The question is which of 15 point defects in crystals that contain nitrogen has a substitution energy of 2.70 eV, to within 0.30 eV. We answer it with PET-OMat-S+D3(BJ) calculations in UPET, one candidate at a time. For each candidate, the change in volume per atom is known from earlier calculations and appears in the table below.

| candidate | crystal structure | defect | change in volume (%) |
|---|---|---|---|
| Al2GaB3P3N3 | P-62m | Si-doped, cell of 36 atoms | -2.71 |
| YAlN2 | R-3m | Hg-doped, cell of 28 atoms | -0.38 |
| Sc2InN3 | Immm | Al-doped, cell of 30 atoms | -1.57 |
| ScAlGa2N4 | Pm | Pb-doped, cell of 32 atoms | 1.55 |
| BN | wurtzite | P-doped, cell of 36 atoms | 5.04 |
| GaAlN2 | Cm | C-doped, cell of 24 atoms | 1.25 |
| Si3N4 | P6_3/m | Sb-doped, cell of 28 atoms | 4.11 |
| Al2GaN3 | Cm | Pb-doped, cell of 36 atoms | 3.11 |
| Ba3ZnN2O | P4/mmm | P-doped, cell of 28 atoms | 4.08 |
| InN | wurtzite | P-doped, cell of 48 atoms | -1.86 |
| Zr4Ru2N | Fd-3m | Ti-doped, cell of 28 atoms | -1.30 |
| ScAlN2 | Cm | Mg-doped, cell of 24 atoms | -0.80 |
| Ge3N4 | P6_3/m | Ga-doped, cell of 28 atoms | 0.87 |
| In5BP2N4 | P3m1 | Ge-doped, cell of 36 atoms | -1.32 |
| ZnCN2 | I-42d | Ga-doped, cell of 48 atoms | -0.10 |

The choice follows a trend from earlier results for point defects in crystals that contain nitrogen: those with a larger change in volume per atom mostly show a higher substitution energy.

1. The search begins with Sb-doped Si3N4, which yields 6.42 eV.
2. Being above the target, this points to a crystal with a smaller change in volume per atom, and Ga-doped Ge3N4, at 0.87 %, yields 0.63 eV.
3. The last two results place the target at a change in volume per atom of about 2.03 % on a straight line. Nearest among the remaining crystals is Pb-doped ScAlGa2N4 (1.55 %), which gave 5.68 eV.
4. A linear estimate from the last two points suggests a change in volume per atom near 1.15 %. The closest remaining candidate is C-doped GaAlN2, at 1.25 %, giving 3.89 eV.

Search terminated without result. From the results so far and the search rule, the sought crystal should have a change in volume per atom between 0.87 % and 1.25 %. None of the untried candidates falls in this interval. Closest value obtained: 3.89 eV, for C-doped GaAlN2.